Which of 9 crystals that contain magnesium had a longitudinal speed of sound of 8.7 km/s, within 0.1 km/s? The longitudinal speed of sound was calculated for one candidate at a time with rigid-ion Morse in LAMMPS 22 Jul 2025.

The table gives the mean atomic mass of each candidate, known in advance.

| candidate | structure | mean atomic mass (u) |
|---|---|---|
| Mg4NiO5 | C2/m | 23.6 |
| MgZnSiO4 | C2/m | 26.0 |
| MgCo2O3 | Imm2 | 31.7 |
| MgZn4O5 | R-3m | 36.6 |
| Mg4TiSnO8 | F-43m | 28.0 |
| Mg2ZrTiO6 | P4/mmm | 28.4 |
| MgZnGe2O6 | R3 | 33.1 |
| MgSiO3 | R3c | 20.1 |
| MgZn3Ge2O8 | R-3m | 35.3 |

This rule held for crystals that contain magnesium in earlier results: those with a higher mean atomic mass mostly had a lower longitudinal speed of sound. It shaped the order of the search. The search began with MgCo2O3, which gave 6.1 km/s. Since the value was below the target, MgSiO3 was tried next, with a lower mean atomic mass of 20.1 u. The result was 9.4 km/s. According to a linear estimate, the target corresponded to a mean atomic mass of about 22.6 u. The best match left was Mg4NiO5, at 23.6 u, giving 8.7 km/s. That was close enough to 8.7 km/s, so this crystal was the one the search had been looking for. It took three runs.